# Finding the share of P replaced by As that gives AlB2SbP2 (P3m1) a desired volume per atom

Suppose we need the volume per atom of AlB2SbP2 (P3m1) to be 17.00 Å³, within 0.08 Å³. Calculations with PBEsol in VASP 6.6.1 tell us which share of P replaced by As achieves this. Calculations are available only at the following settings: 0, 25, 50, 75 and 100 %.

The first run, at 0 %, gives 16.64 Å³.

The opening run was placed at the edge of the range of settings. Its result fell short of the target, which leaves only the settings on one side to explore. Moving to 50 % gives 17.37 Å³.

From a linear estimate based on the last two runs, the target should be reached near 25 %. The closest setting we can use is 25 %, and it yields 17.00 Å³.

With that, the target is met within the tolerance, and the search ends.

The following table gathers the runs described in this section, arranged in the order in which they were performed.

| share replaced (%) | volume per atom (Å³) |
|---|---|
| 0 | 16.64 |
| 50 | 17.37 |
| 25 | 17.00 |